Out of 13 films that contain indium, we want one whose ionisation energy comes to 5.35 eV, with a tolerance of 0.04 eV. The ionisation energy is computed with PBEsol in GPAW 26.7.0, one candidate after another. The geometries come from an earlier relaxation with r2SCAN.

For each candidate, the band gap is known from previous calculations:

```
candidate           crystal structure    film  band gap (eV)
In2AsN(100)                    Pmn2_1   7.8 Å          0.785
InAlN2(11-20)                    P3m1   8.3 Å          0.825
GaInTeS2(010)                    Imm2   7.5 Å          1.891
In2SbAs(11-20)                    R3m   8.9 Å          0.786
LiInO2(110)                  I4_1/amd   6.1 Å          1.650
AlIn2Sb3(010)                    Imm2  20.3 Å          0.601
Ga3InSb2As2(11-20)               P3m1   6.4 Å          0.458
AlIn2As3(010)                    Imm2  18.9 Å          0.711
NaInSe2(11-20)                   R-3m   6.0 Å          0.852
AlGaInP3(010)                      Cm   7.9 Å          1.385
Ga2In2SbAs3(010)                   Cm   8.4 Å          0.992
InTlS2(100)                    I4/mcm  15.5 Å          0.931
Al2InBi2As(010)                    Cm   8.9 Å          0.752
```

Earlier results for films that contain indium show that those with a larger band gap mostly have a higher ionisation energy. We use this to guide the choice.

1. First we calculate In2SbAs(11-20) and get 4.66 eV.
2. The value is below the target, so we go to a larger band gap. LiInO2(110), with 1.650 eV, gives 5.52 eV.
3. Drawing a straight line through the last two points, we expect the target near a band gap of 1.479 eV. We pick AlGaInP3(010) (1.385 eV), the nearest remaining, and get 5.43 eV.
4. Fitting a straight line to the last two results gives a band gap of about 1.149 eV. The best match left is Ga2In2SbAs3(010) (0.992 eV), which comes out at 4.79 eV.

After four runs, the search ends without a match. Going by the results so far and the rule we used to choose candidates, the crystal we want should have a band gap between 0.992 eV and 1.385 eV, but none of the untried candidates falls in that range. The closest result was the one for AlGaInP3(010), at 5.43 eV.